### The mean nearest-neighbour distance of TiGeO4 (P2_1/c) as a function of strain along [100] under uniaxial stress

At which strain along [100] under uniaxial stress does the mean nearest-neighbour distance of TiGeO4 (P2_1/c) come to 1.892 Å, within 0.001 Å? We answer this with calculations using PBEsol in Quantum ESPRESSO. The settings available for the runs were -4.5, -3, -1.5 and 0 %, and no others.

At 0 %, the first calculation gives 1.901 Å. The value so far is too high. Since stretching a crystal usually moves its atoms apart, the next setting should lie on the side that corrects this, so we try -1.5 %, which gives 1.897 Å. Going by a straight line through the last two runs, the target lies at about -3.4 %. So the next run is at -3 %, the nearest possible setting, which gives 1.892 Å. With this result inside the tolerance, we can stop the search.